The search covers 15 crystals of space group R3m that contain sulfur and looks for a minimum direct gap of 2.003 eV ± 0.050 eV. Each candidate gets its own PBEsol calculation in CP2K 2026.2. The following list shows the mean atomic mass, known for all candidates.

| candidate | mean atomic mass (u) |
|---|---|
| CdZnS2 | 60.5 |
| GeSnTeS | 87.8 |
| LiSbS2 | 48.2 |
| Zn2Pb3SeS4 | 96.0 |
| ZnCdSeS | 72.2 |
| Zn5Te2Se2S | 77.2 |
| MgZn4SeS4 | 49.3 |
| Cd5Se2S3 | 81.6 |
| Cd2Pb3Te2S3 | 119.8 |
| ZnS | 48.7 |
| YCuSO | 50.1 |
| Ge4SnTe2S3 | 76.1 |
| GeS | 52.3 |
| GePbTeS | 109.9 |
| Zn2Cd2HgS5 | 71.6 |

In crystals of space group R3m that contain sulfur, a higher mean atomic mass usually comes with a smaller minimum direct gap, according to earlier results. The search relies on this.

The first candidate is Cd2Pb3Te2S3, with a minimum direct gap of 0.755 eV.

That is too low, so the next candidate has a lower mean atomic mass: Zn2Cd2HgS5, at 71.6 u. It gives 0.575 eV.

Against the rule of thumb, Zn2Cd2HgS5 lands further from the target. The mean atomic mass is clearly not the only factor. Since the value is too low, we choose ZnS, whose mean atomic mass is lower at 48.7 u. Its result is 2.028 eV.

This crystal meets the target of 2.003 eV. The search ends after three runs.